Among 12 crystals that contain magnesium, which one has a formation energy of −0.96 eV/atom, within 0.06 eV/atom? To answer this, we calculate the formation energy with r2SCAN in the unnamed plane-wave code, one candidate after another. For each candidate, the mean nearest-neighbour distance has already been calculated. We collect these values here.

| candidate | structure | mean nearest-neighbour distance (Å) |
|---|---|---|
| MgZn2O3 | P6_3mc | 1.971 |
| MgS2 | R-3m | 2.257 |
| MgSc2HfO6 | P-3m1 | 2.028 |
| MgCd2Hg3S6 | Cm | 2.513 |
| MgZn3S4 | P3m1 | 2.345 |
| Mg2PbSe2S | P-3m1 | 2.770 |
| Mg2Zn | antifluorite | 2.777 |
| Mg2Zn2CdS5 | I-4m2 | 2.398 |
| MgCd3O4 | Cm | 2.082 |
| MgPbS2 | I4/mcm | 2.648 |
| Mg2GaAgSe4 | I-42m | 2.486 |
| MgZnSnO3 | P3m1 | 2.032 |

For crystals that contain magnesium, earlier results indicate that the mean nearest-neighbour distance and the formation energy tend to rise together. This informs which candidate to try.

The search starts with MgCd2Hg3S6, which gives −0.66 eV/atom. Too high. We move to a smaller mean nearest-neighbour distance and select MgZn3S4, with 2.345 Å. There the value is −1.15 eV/atom. A linear estimate from the last two results points to a mean nearest-neighbour distance near 2.410 Å. The closest candidate left is Mg2Zn2CdS5, with 2.398 Å. Its value is −1.22 eV/atom. The rule of thumb fails for Mg2Zn2CdS5. Its result lies further from the target. So the mean nearest-neighbour distance is only a partial guide, and the search continues. To raise the result, we choose Mg2GaAgSe4, whose mean nearest-neighbour distance of 2.486 Å is larger. The calculation gives −1.00 eV/atom. The calculation for Mg2GaAgSe4 gives −1.00 eV/atom, which meets the target of −0.96 eV/atom. This required four runs.